In this example, the biaxial strain in the (001) plane is sought at which the mean nearest-neighbour distance of Ta3V3B8 (Cm) reaches 1.9637 Å, within 0.0020 Å. The question is answered by calculations with r2SCAN in VASP. For this question, the settings at which runs can be carried out are -3.6, -2.4, -1.2 and 0 %, and no others.

At 0 %, the first run gives 2.0099 Å. So far the result is too high. It is known that stretching a crystal usually moves its atoms apart. Accordingly, -1.2 % is tried next, and 1.9947 Å is obtained. By a linear estimate through the last two points, about -3.6 % would be needed. The run is therefore made at -3.6 %, the nearest available setting, and gives 1.9631 Å. This is within the tolerance, so the search is complete.

All runs described above are listed in the table below, in the order in which they were made.

| strain (%) | mean nearest-neighbour distance (Å) |
|---|---|
| 0 | 2.0099 |
| -1.2 | 1.9947 |
| -3.6 | 1.9631 |